## Searching among films with (11-20) faces for a chosen surface energy

We want to find, among 16 films with (11-20) faces, one whose surface energy is 0.76 J/m² to within 0.10 J/m². Each candidate is calculated in turn with PET-MAD-S 1.6 in UPET.

Earlier calculations give the mean nearest-neighbour distance for every candidate, as listed in the following table.

| candidate | crystal structure | film | mean nearest-neighbour distance (Å) |
|---|---|---|---|
| MgCdTeS(11-20) | P3m1 | 6.5 Å | 2.51 |
| SiGe2C(11-20) | P3m1 | 5.4 Å | 2.05 |
| W2SiC(11-20) | P-6m2 | 5.9 Å | 2.20 |
| Cd2AsCl(11-20) | P3m1 | 8.9 Å | 2.56 |
| Ga3AsP2(11-20) | P3m1 | 7.7 Å | 2.35 |
| GaAlN2(11-20) | P3m1 | 7.8 Å | 1.85 |
| GeSn2C(11-20) | R3m | 3.9 Å | 2.22 |
| Cd3SeS2(11-20) | P3m1 | 6.4 Å | 2.51 |
| NbN(11-20) | WC type | 8.8 Å | 2.16 |
| CaZnO2(11-20) | R-3m | 8.0 Å | 2.13 |
| PtSb(11-20) | NiAs type | 10.6 Å | 2.69 |
| Ga3As2N(11-20) | P3m1 | 5.6 Å | 2.17 |
| TaMoC2(11-20) | P-6m2 | 4.4 Å | 2.07 |
| B2PN(11-20) | R3m | 7.3 Å | 1.63 |
| Al5SbAs3P(11-20) | R3m | 4.0 Å | 2.39 |
| Sc2InN3(11-20) | P3m1 | 6.9 Å | 2.05 |

Earlier results for films with (11-20) faces show that those with a larger mean nearest-neighbour distance mostly have a lower surface energy. This guides the choice of the next candidate.

The search opens with Cd3SeS2(11-20), whose surface energy is 0.45 J/m². Since the result is too low, we move to Al5SbAs3P(11-20), whose mean nearest-neighbour distance of 2.39 Å is smaller. Its result is 0.62 J/m². From a linear estimate based on the last two candidates, a mean nearest-neighbour distance of about 2.29 Å should meet the target. The nearest remaining crystal is Ga3AsP2(11-20), with 2.35 Å, and its result is 0.78 J/m². That settles the search: this crystal is the one that was looked for.